The strain normal to the plane of BaTiO3 (P4mm) is to be brought to −0.613 %, within 0.100 %, by choosing the biaxial strain in the (001) plane. Each run is a PBEsol calculation in VASP 6.6.1. We may carry out runs at -1, -0.5, +0.5 and +1 % and at no intermediate or additional settings.

The first run, at +1 %, gives −1.222 %.
So far the result is too low, and a crystal that is stretched in a plane usually gets thinner across it. This points to −0.5 %, where we obtain 0.692 %.
Linearly, the target would lie at about +0.52 %. The closest setting available is +0.5 %. It gives −0.638 %.
That lies within the tolerance, and the search is complete after three runs.

The table below lists every run described above, in the order in which it was carried out.

| strain (%) | normal strain (%) |
|---|---|
| 1 | −1.222 |
| −0.5 | 0.692 |
| 0.5 | −0.638 |